Among 12 crystals that contain yttrium, we look for a static permittivity of 36.9, allowing a tolerance of 1.0. The static permittivity is computed with r2SCAN in the unnamed code, one candidate at a time. Earlier calculations provide the minimum direct gap for every candidate. These values are collected below.

```json
[
  {"candidate": "Y2InN3", "structure": "P-3m1", "minimum direct gap (eV)": 2.36},
  {"candidate": "YTaO4", "structure": "Cmc2_1", "minimum direct gap (eV)": 4.36},
  {"candidate": "YTaO4", "structure": "C2/c", "minimum direct gap (eV)": 4.82},
  {"candidate": "PaYO4", "structure": "I4_1/amd", "minimum direct gap (eV)": 3.39},
  {"candidate": "YCuO2", "structure": "R-3m", "minimum direct gap (eV)": 2.95},
  {"candidate": "YAlO3", "structure": "P6_3/mmc", "minimum direct gap (eV)": 4.70},
  {"candidate": "YIn2N3", "structure": "P-3m1", "minimum direct gap (eV)": 1.39},
  {"candidate": "Y3AlO6", "structure": "R3", "minimum direct gap (eV)": 5.32},
  {"candidate": "YSc2InN4", "structure": "R3m", "minimum direct gap (eV)": 1.92},
  {"candidate": "YSc2GaN4", "structure": "R3m", "minimum direct gap (eV)": 1.85},
  {"candidate": "YScV2O8", "structure": "I-4", "minimum direct gap (eV)": 2.94},
  {"candidate": "YSc3GaN5", "structure": "R3m", "minimum direct gap (eV)": 1.61}
]
```

Earlier results for crystals that contain yttrium show that those with a larger minimum direct gap mostly have a lower static permittivity. This tendency guides the choice among the candidates.

Starting with YTaO4 (Cmc2_1), we obtain a static permittivity of 29.8.

This is too low, so a crystal with a smaller minimum direct gap comes next: YCuO2, whose minimum direct gap is 2.95 eV. It gives 10.3.

Against the expected trend, YCuO2 moves the result away from the target, which shows that the minimum direct gap is not all that counts. We continue the search. With the result below the target, we continue with YIn2N3, whose minimum direct gap is smaller at 1.39 eV. It gives 37.1.

This crystal is therefore the one that was sought, and the search ends after three runs.